Which share of Si replaced by Sn brings the volume per atom of Si3Ge3N8 (Pm) to 13.605 Å³, within 0.200 Å³? Calculations with MACE-MPA-0 in MACE 0.3.16 can answer this. Runs are possible at 0, 33.3, 66.7 and 100 % and at no other settings.

At 100 %, the calculation gives 14.819 Å³.

An extreme setting was used first, and the value it produced is too high. The remaining options are all on one side, so the next run is at 33.3 %, with the result 12.602 Å³.

A straight line through the last two runs reaches the target at about 63 %. The nearest available setting is 66.7 %, which gave 13.719 Å³.

This meets the target within the tolerance. The search is complete after three runs.